**Matching a target minimum direct gap within crystals that contain tantalum**

Problem: from 11 crystals that contain tantalum, find a crystal with a minimum direct gap of 2.924 eV (tolerance 0.090 eV). The minimum direct gap is computed with LDA in Quantum ESPRESSO for one candidate at a time. The volume per atom of each candidate is known from earlier calculations and is listed below.

```
candidate                 volume per atom (Å³)
TaNbB2O8 (I-4m2)                         8.650
Li2TaNbO6 (R-3)                         10.248
Li7TaSe6 (R3)                           18.619
TaBiC2 (R3m)                            18.265
KTaO3 (cubic perovskite)                12.372
NaTaO3 (Fd-3m)                          13.732
LaTaO4 (P2_1/c)                         13.095
TaAlO4 (Cmmm)                           10.111
ScTaO4 (P-4m2)                          10.093
Li7TaS6 (R3)                            16.096
YScTa2O8 (P2)                           11.529
```

For crystals that contain tantalum, earlier results suggest that a larger volume per atom usually comes with a smaller minimum direct gap, so the choice follows that trend.

The search begins with LaTaO4, and the result is 3.561 eV. The result is above the target. The next candidate should have a larger volume per atom, and Li7TaS6 (volume per atom 16.096 Å³) gives 1.191 eV. Joining the last two results by a straight line gives a volume per atom of about 13.902 Å³ for the target. Among those left, NaTaO3 is closest, at 13.732 Å³, and it gives 2.917 eV. With a result this close to 2.924 eV, this crystal is the one looked for, and the search is complete.